## Which thickness of a hydrogen-capped film with (111) faces gives Si (diamond) the wanted band gap

Calculations with PBEsol in Quantum ESPRESSO 7.5 serve to determine the thickness of a hydrogen-capped film with (111) faces at which Si (diamond) reaches a band gap of 0.761 eV, within 0.030 eV. Calculations can be carried out only at the following settings: 6.3, 9.5, 12.6 and 15.8 Å.

The first run, at 6.3 Å, gives 1.309 eV.

With the first run at the end of the available range and its result too high, all remaining candidates lie on one side. 9.5 Å is tried next and gives 1.006 eV.

A run further on, at 12.6 Å, follows because the last step went the right way but stopped short. It gives 0.864 eV.

The last step went the right way but not far enough, so the next run is at 15.8 Å, further on. It gives 0.780 eV.

Here the result falls within the tolerance, which concludes the search.